Among 13 crystals that contain sulfur, a crystal with a volume per atom of 26.57 Å³ within 0.30 Å³ is sought. The candidates are calculated one after another with PBEsol in VASP. Each candidate's mean atomic mass, already known, is given in the table below.

```
candidate           mean atomic mass (u)
BaNbS3 (P6_3/mmc)                     65
CdFeSeS (Cm)                          70
CaTi2PbS6 (P4/mmm)                    54
Cd2HgS3 (I-4m2)                       87
Pb5Se2S3 (R-3m)                      129
BaS2 (Immm)                           67
MgPb2Se2S (Immm)                     105
Pb8Se5S3 (Pm)                        134
Mg7ZnS8 (Cmmm)                        31
CdZnS2 (Pm)                           60
ZnHg3Te2SeS (Cm)                     129
MgZnCd2S4 (Amm2)                      55
MgSc4ZnS8 (F-43m)                     38
```

Earlier results indicate that, within crystals that contain sulfur, the volume per atom mostly rises with the mean atomic mass: those with a higher mean atomic mass have a larger volume per atom. The search was directed on this basis.

The first crystal examined is MgPb2Se2S, and its volume per atom is 25.08 Å³.

The value is too low, and Pb5Se2S3, having a higher mean atomic mass of 129 u, is therefore examined. It gives 26.75 Å³.

The target of 26.57 Å³ is reached within the tolerance, and the search was completed after two runs with this crystal.